The question was at which pressure the density of SiC (R3m) would reach 3.229 g/cm³, within 0.006 g/cm³, and we answered it with PET-MAD-S 1.6 calculations in UPET. Only the settings 0, 2, 4, 6 and 8 GPa are admissible for the calculations.

At 0 GPa, the starting point, the calculation gave 3.216 g/cm³. At this point the value was too low. We knew that pressure raises the density, so we moved to 2 GPa, which gave 3.248 g/cm³. We had bracketed 3.229 g/cm³ between the neighbouring settings 0 GPa and 2 GPa, but both results missed it by more than the tolerance. 0 GPa was the closer, with 3.216 g/cm³. If we drew a straight line between the two, it met the target at around 0.8 GPa.